# Volume per atom of ZnAg2SnS4 (I-4) as a function of pressure

The pressure required for ZnAg2SnS4 (I-4) to have a volume per atom of 20.174 Å³, within a tolerance of 0.100 Å³, is found through a series of PET-OMAD-S calculations in UPET 0.3.1. Calculations are available only at the settings 0, 2, 4 and 8 GPa.

The search begins at 0 GPa, where the result is 22.284 Å³. It is known that pressure lowers the volume per atom. As the result so far is too high, the search moves to 4 GPa, where the value is 21.081 Å³. Following a straight line through the two latest results leads to about 7.0 GPa. The nearest setting, 8 GPa, produces 20.155 Å³. This is within the tolerance, and the search ends after three runs.